**AlN (wurtzite): adjusting the share of N replaced by As to reach a set bulk modulus**

The task in this exercise is to find the share of N replaced by As that brings the bulk modulus of AlN (wurtzite) to 95.10 GPa, to within 6.00 GPa, using PET-OMAD-S as implemented in UPET. Calculations are available only at the following settings: 0, 16.7, 66.7, 83.3 and 100 %.

To start, we try 16.7 %, which gives 164.45 GPa.

One run cannot show whether to increase or decrease the setting, and the value is too high. At 0 % we obtain 192.97 GPa.

The linear estimate from the last two runs is about 57 %. Taking the nearest setting, 66.7 %, we find 98.02 GPa.

Since this result is within the tolerance of the target, no further run is needed.

The table below lists every run described above, in the order in which it was made.

```
share replaced (%)  bulk modulus (GPa)
16.7                            164.45
0                               192.97
66.7                             98.02
```